### Screening crystals that contain aluminium for a target formation energy

Which of 14 crystals that contain aluminium has a formation energy of −0.760 eV/atom, within 0.030 eV/atom? Calculations with PBE in VASP 6.6.1 are run for one candidate at a time.

For each candidate, earlier calculations provide the volume per atom. They are summarised below.

| candidate | volume per atom (Å³) |
|---|---|
| CaAlGa2Ni2 (Cmcm) | 16.6 |
| Ti6AlInC2 (P4/mmm) | 14.9 |
| ScAlGa4N6 (P3m1) | 12.1 |
| LuAlSnC2 (P-4m2) | 17.7 |
| Al2Ir (P4/mmm) | 17.3 |
| Al3InAsP3 (Pmm2) | 22.8 |
| Sc6AlBiN8 (Pmm2) | 11.9 |
| AlIn6BP6N2 (Imm2) | 20.8 |
| NdAlGe (I4_1md) | 22.9 |
| AlFe2W (Heusler) | 12.5 |
| Al2Ga5In3Sb10 (Pm) | 32.0 |
| AlIn5N6 (R3) | 15.0 |
| AlInBiAs (Pmm2) | 31.1 |
| Al3GaB2As4P2 (Cm) | 19.1 |

Among crystals that contain aluminium, the volume per atom and the formation energy mostly rise together, according to earlier results. The search uses this relation.

1. The first candidate is AlIn5N6. Its formation energy comes out as −0.129 eV/atom.
2. The value exceeds the target, so the search moves to a smaller volume per atom. The next candidate, Sc6AlBiN8, has 11.9 Å³. It yields −1.358 eV/atom.
3. Fitting a straight line through the last two results points to a volume per atom of about 13.4 Å³. AlFe2W is the closest candidate left, at 12.5 Å³, and gives −0.217 eV/atom.
4. The target lies below this value. The next crystal should have a smaller volume per atom, and ScAlGa4N6, at 12.1 Å³, is chosen. Its result is −0.779 eV/atom.

This crystal is therefore the one sought, and the search ends.